### Finding the strain along [111] under uniaxial stress at which MgO (rock salt) attains a target minimum direct gap

To find the strain along [111] under uniaxial stress that gives MgO (rock salt) a minimum direct gap of 6.397 eV within 0.008 eV, I ran a series of HSE06 calculations with VASP 6.6.1. Only a fixed set of settings could be run, namely 0, +0.5, +1 and +1.5 %.

A first run at 0 % resulted in 6.564 eV. At the extreme setting used first, the result came out too high. This left settings on one side only, and the following run, at +0.5 %, gave 6.511 eV.

A linear estimate from the last two results puts the target near +1.58 %. I used the closest available setting, +1.5 %, which gave 6.401 eV. This falls within the tolerance, and the search was complete.